At which biaxial strain in the (0001) plane does TaWMo2Se8 (P-6m2) have a density of 7.447 g/cm³? A deviation of up to 0.040 g/cm³ is accepted. The search uses r2SCAN+rVV10 calculations run in VASP 6.6.1. Only the settings -3, -1.5, 0, +1.5 and +3 % are available for runs.

The first setting is 0 %. It yields 7.787 g/cm³.

The last result was too high. It follows from physics that stretching a crystal usually lowers its density. The search accordingly proceeds to +1.5 %. The run gives 7.605 g/cm³.

A linear estimate from the last two runs gives about +2.8 %. The closest setting available is +3 %. The run there gives 7.430 g/cm³.

The tolerance is met. The search concludes with three runs in total.